Finding the pressure at which WSi2 (I4/mmm) reaches a target linear thermal expansion coefficient at 300 K

At which pressure the linear thermal expansion coefficient at 300 K of WSi2 (I4/mmm) comes to 6.04 ×10⁻⁶/K, within 0.06 ×10⁻⁶/K, is settled here by calculations with PBEsol in VASP. Only the settings 0, 2.5, 5 and 10 GPa were available for the runs.

At 0 GPa, the first run yields 6.38 ×10⁻⁶/K. A value that is too high at an end of the range leaves just one direction to go. So the search moves to 2.5 GPa. This run gives 6.03 ×10⁻⁶/K. Since this result is close enough to the target of 6.04 ×10⁻⁶/K, the search ends. An interpolation between the runs puts exactly 6.04 ×10⁻⁶/K at about 2.43 GPa.